The task: find, among 11 crystals of three elements, one with a mean nearest-neighbour distance of 2.3748 Å, to within 0.0600 Å. Each candidate is calculated separately with r2SCAN+D3(BJ) in VASP 6.6.1.

The table below gives the mean atomic mass of all candidates. These values are known beforehand.

```
candidate  structure  mean atomic mass (u)
TaWSe4         P-3m1                113.45
TiWS4             Cm                 59.99
Bi2Sb4Te9      P-3m1                136.89
AlIn3P4          R3m                 61.92
CaH2O2         P-3m1                 14.82
Bi8TeSe3        P3m1                169.70
PtWS4          P-6m2                 84.53
MoTeS         P6_3mc                 85.20
CsNaF2          R-3m                 48.47
In3B5N8         P3m1                 31.91
B4PN3          P-6m2                 14.53
```

Among crystals of three elements, earlier results link mean atomic mass and mean nearest-neighbour distance: those with a higher mean atomic mass mostly have a larger mean nearest-neighbour distance. This helps us pick.

We start with TaWSe4. The result is 2.5609 Å.

Above the target. Next candidate: MoTeS, with a lower mean atomic mass of 85.20 u. Result: 2.5187 Å.

Since the result is too high, we choose a crystal with a lower mean atomic mass. This is AlIn3P4, at 61.92 u. Its result is 2.4681 Å.

A straight line through the last two results reaches the target at a mean atomic mass near 18.99 u. The closest candidate still left is CaH2O2 (14.82 u), which gives 1.2449 Å.

From a straight line through the two most recent points, a mean atomic mass of about 58.33 u is expected to meet the target. Among those left, TiWS4 (59.99 u) is nearest, and its result is 2.4019 Å.

That matches the target. The search stops here.